### Adjustment of share of Pb replaced by Sn to obtain a prescribed lattice parameter a for PbTe (rock salt)

This section describes a search for the share of Pb replaced by Sn that brings the lattice parameter a of PbTe (rock salt) to 6.30 Å, with a tolerance of 0.01 Å. All runs use LDA in Quantum ESPRESSO. Calculations can be performed only at 0, 25, 50, 75 and 100 %.

The first run is made at 100 % and gives 6.22 Å.

Because the first run was placed at the end of the available range and its value was too low, the search is restricted to the settings on one side. The next run uses 50 %, and 6.30 Å is obtained.

The search therefore ends, the target of 6.30 Å having been reached within the tolerance after two runs.